**Matching a target change in volume per atom within a set of point defects in crystals that contain selenium**

Suppose we need a crystal with a change in volume per atom of 2.0 %, within 0.1 %, and we have 12 point defects in crystals that contain selenium to choose from. The change in volume per atom is calculated with PBE in the unnamed plane-wave code, one candidate at a time. Earlier calculations have already provided the distance to the site's neighbours for every candidate, as shown in the table below.

```
candidate	crystal structure	defect	mean distance to neighbours (Å)
ZnCd5SeS5	P3m1	Cu-doped, cell of 48 atoms	2.35
Cu2ZnSnSe4	I-42m	I-doped, cell of 40 atoms	2.84
CdHg4TeSe4	Imm2	Zn-doped, cell of 30 atoms	2.52
Zn2InAgSe4	Cm	Sn-doped, cell of 32 atoms	2.72
MgCd2SeS2	P3m1	6.25% P	2.54
BiSbTe2Se	P-1	P-doped, cell of 30 atoms	2.70
SnPb2TeSe2	Immm	Ga-doped, cell of 30 atoms	3.10
Cd5Se4S	Imm2	25% Br	2.94
Cd2Hg2Te3Se	R3m	Al-doped, cell of 32 atoms	2.70
AlAgSe2	I2_12_12_1	Hg-doped, −1.5% biaxial strain in the (100) plane, cell of 32 atoms	2.82
GaAgSe2	I-42d	Sb-doped, cell of 40 atoms	2.67
AlGaCu2Se4	I-4	Te-doped, cell of 32 atoms	2.59
```

Earlier results for point defects in crystals that contain selenium show that those with a larger distance to the site's neighbours mostly have a larger change in volume per atom as well, and we can use this to guide our choice.

A first calculation for Te-doped AlGaCu2Se4 gives 1.5 %.

That falls short of the target, so we move to a larger distance to the site's neighbours and calculate Sb-doped GaAgSe2 (2.67 Å). The result is 1.0 %.

The rule of thumb did not work for Sb-doped GaAgSe2, whose result lies further from the target. The distance to the site's neighbours is evidently not the whole story, and we keep searching. To bring the value up toward the target, we pick a crystal with a larger distance to the site's neighbours, namely Sn-doped Zn2InAgSe4 with 2.72 Å. It yields 0.7 %.

With Sn-doped Zn2InAgSe4, the value went the wrong way, so the distance to the site's neighbours cannot be the only thing that counts. The search goes on. Since the result is too low, the next candidate should have a larger distance to the site's neighbours. Hg-doped AlAgSe2, at 2.82 Å, gives 1.4 %.

A linear estimate from the last two results gives a distance to the site's neighbours of about 2.91 Å. The closest remaining candidate is Cd5Se4S with 25% Br, at 2.94 Å. The result is 6.2 %.

Estimate by straight line: distance to the site's neighbours ≈ 2.83 Å. Next I-doped Cu2ZnSnSe4 (2.84 Å): 1.9 %.

This crystal therefore meets the target of 2.0 % within the tolerance, and the search stops after six runs.